At which pressure does TiCo6SiGe5 (P6mm) have a density of 8.12 g/cm³, within 0.03 g/cm³? To find out, we run PET-OMat-S calculations in UPET 0.3.1 at several settings. Here the available settings are 0, 5, 10 and 15 GPa, and results exist for no others.

At 0 GPa, the first run gives a value of 7.92 g/cm³. As the value we have is too low, we use the fact that pressure raises the density to decide where to go next. This points to 5 GPa, for which the calculation gives 8.14 g/cm³. That is close enough to the target, and the search is complete after two runs.